## How I picked one of the crystals of space group Pm-3m for its Debye temperature

To find which of 12 crystals of space group Pm-3m reaches a Debye temperature of 171.09 K (within 20.00 K), I ran SevenNet-0 in SevenNet on one candidate after another. Here is the mean nearest-neighbour distance for each candidate, taken from earlier calculations:

| candidate | mean nearest-neighbour distance (Å) |
|---|---|
| TiGa3N4 | 2.1399 |
| SrSn3Te4 | 3.2789 |
| Mg3ZnS4 | 2.5996 |
| Ca3SnO | 2.6217 |
| Ti3VC4 | 2.1467 |
| Pd3RuSi8 | 2.4446 |
| Zr3VC4 | 2.3113 |
| Nb3VC4 | 2.2214 |
| Ge4Te3Se | 2.9688 |
| Ca3SnS | 2.8669 |
| Gd3ZnC | 2.6704 |
| ZnCo3C | 2.0245 |

Earlier results for crystals of space group Pm-3m suggest that the Debye temperature is mostly lower when the mean nearest-neighbour distance is larger. That guided my choice.

First I calculated Zr3VC4 and got 685.34 K.

Since the value is too high, the next choice is SrSn3Te4, whose mean nearest-neighbour distance is larger at 3.2789 Å. The result is 185.34 K.

So this crystal is the answer, after two runs.